**Finding the pressure that gives Co (fcc) a chosen volume per atom**

The question is which pressure gives Co (fcc) a volume per atom of 9.798 Å³, with a tolerance of 0.070 Å³. Runs with PET-OMat-S in UPET settle it. We can run the calculation only at 0, 5, 10 and 20 GPa.

The first run, at 0 GPa, gives 10.868 Å³. The value so far is too high. Since pressure lowers the volume per atom, the next run moves to 5 GPa, which gives 9.951 Å³. Still short of the target after a step in the right direction, we go on to 20 GPa and obtain 9.506 Å³. Drawing a straight line through the last two results, we expect the target at about 10.2 GPa. The nearest setting we can use is 10 GPa, which yields 9.770 Å³. Here the result reaches the target of 9.798 Å³ within the tolerance, and the search ends.

For reference, the next table gathers all of these runs in the sequence in which they were performed.

```
pressure (GPa)  volume per atom (Å³)
0                             10.868
5                              9.951
20                             9.506
10                             9.770
```